For PtRu9 (P-6m2), the biaxial strain in the (10-10) plane is sought at which the mean nearest-neighbour distance equals 2.616 Å within a tolerance of 0.001 Å. The calculations are done with PET-MAD-S 1.6 in UPET 0.3.1. The settings for which runs can be made are limited to -1.5, -1, -0.5 and 0 %. Values between or beyond these cannot be calculated.

Starting at 0 %, the calculation gives 2.634 Å. It is known that stretching a crystal usually moves its atoms apart. As the value so far is too high, the next setting lies on the side this indicates, and the run at -1 % gives 2.616 Å. The result at -1 %, 2.616 Å, lies within the tolerance. The search therefore ends after two runs.